Which of 10 crystals of four elements has a Young's modulus of 203.6 GPa, within 6.0 GPa? We calculated the Young's modulus with SevenNet-0 in SevenNet, one candidate at a time. As a starting point, the table below lists the volume per atom of each candidate as obtained in earlier calculations.

\begin{tabular}{lrr}
\hline
candidate & structure & volume per atom (Å³) \\
\hline
Sr2ZrTaO6 & P4/mmm & 14.1 \\
Hf2TiVO8 & Cm & 13.5 \\
ZrTiCrN3 & I4mm & 10.4 \\
VMnAlCo & F-43m & 12.2 \\
YSc2Al2N5 & R3m & 11.0 \\
SrCaCdPt2 & Imm2 & 24.3 \\
YZnGaO4 & R3m & 12.8 \\
Li2VCoS4 & C2/m & 14.9 \\
Cs2LiLaI6 & Fm-3m & 46.4 \\
TaWMoAs3 & P3m1 & 16.8 \\
\hline
\end{tabular}

Earlier results establish a tendency within crystals of four elements: those with a larger volume per atom mostly have a lower Young's modulus. The candidates were chosen with this in mind.

The calculation for Cs2LiLaI6, taken first, gives 13.7 GPa. With the value below the target, the search moved to TaWMoAs3, a crystal with a smaller volume per atom (16.8 Å³), which gives 131.1 GPa. As the result falls short of the target, we turned to a crystal with a smaller volume per atom, namely ZrTiCrN3 (10.4 Å³), which yields 234.1 GPa. Fitting a straight line to the last two points, the target corresponds to a volume per atom near 12.3 Å³. VMnAlCo, at 12.2 Å³, is the nearest candidate left and yields 72.9 GPa. The value lies below the target. The next candidate, YSc2Al2N5, has a smaller volume per atom of 11.0 Å³ and gives 205.8 GPa. The target is met by YSc2Al2N5, which gives 205.8 GPa.